**Search among crystals of space group P4/mmm for a given elastic constant C44**

The question is which of 11 crystals of space group P4/mmm reaches an elastic constant C44 of 30 GPa, with a tolerance of 7 GPa. Candidates are calculated individually with AM05 in VASP.

The following values of the volume per atom come from earlier calculations on the candidates.

```
candidate,volume per atom (Å³)
Mg2ZrTiO6,12.30
SrMgO2,13.96
ScH2F,15.19
SrMgS2,22.90
SrMgTe2,31.99
In2Ir,19.95
HfTaC2,11.45
Sr2TiPbO6,13.71
TaVC2,9.97
HfNbC2,11.50
In2Pd,20.80
```

The candidates are crystals of space group P4/mmm. For such crystals of space group P4/mmm, earlier results link a larger volume per atom with a lower elastic constant C44 in most cases. The choice relies on this link.

HfNbC2 is calculated first and gives 185 GPa. Above target. Next is SrMgS2, chosen for its larger volume per atom (22.90 Å³), with the result 31 GPa. This crystal meets the target, which ends the search.